## The transverse speed of sound of crystals of space group P3m1 and selection of a candidate with the target value

A crystal with a transverse speed of sound of 2.001 km/s, within 0.030 km/s, was searched for among 8 crystals of space group P3m1. To this end, the transverse speed of sound was computed with LAMMPS, using EAM, for one candidate at a time.

The following table gives the known mean atomic mass for each candidate.

```
candidate     mean atomic mass (u)
Fe2Co5Ni3                     58.2
FeCo4Ni                       58.4
Co3CuAg2                      76.0
Al7Co2Ni2Cu4                  45.2
Fe3CoPt2                     102.8
Co11Pd3                       69.1
Fe2NiCu                       58.5
Al3Cu4Ag3                     65.9
```

For crystals of space group P3m1, earlier results indicate that the transverse speed of sound is mostly lower when the mean atomic mass is higher. This relation was applied in selecting the candidates.

1. The search was started with FeCo4Ni, giving 2.607 km/s.
2. The result lay above the target. Accordingly, a candidate with a higher mean atomic mass was selected, namely Fe3CoPt2 (102.8 u), which gave 1.819 km/s.
3. As the value was too low, Co3CuAg2 was taken next because of its lower mean atomic mass of 76.0 u. A value of 2.115 km/s was obtained.

The search was ended without a match after three runs. From the results obtained and the rule used to guide the search, the wanted crystal would be expected to have a mean atomic mass between 76.0 u and 102.8 u, but none of the untried candidates falls within this interval. The closest value was found for Co3CuAg2, at 2.115 km/s.